## Adjusting pressure to obtain a given change in volume per atom for KNaAl2Ge2 (P4mm)

Aim: the pressure that brings the change in volume per atom of KNaAl2Ge2 (P4mm) to -13.10 %, within 0.50 %. Method: PBEsol in VASP 6.6.1. My calculations are restricted to the settings 2, 4, 6 and 8 GPa, so I cannot evaluate any value in between.

At 8 GPa, the first calculation yields -15.77 %. Because the starting setting was already at the edge of the range and its result was too low, the search can only move in one direction. I take 4 GPa and obtain -10.02 %. The linear estimate from the last two runs is about 6.1 GPa. The closest setting is 6 GPa. It gives -13.15 %. That meets the target of -13.10 % within the tolerance, and the search ends after three runs.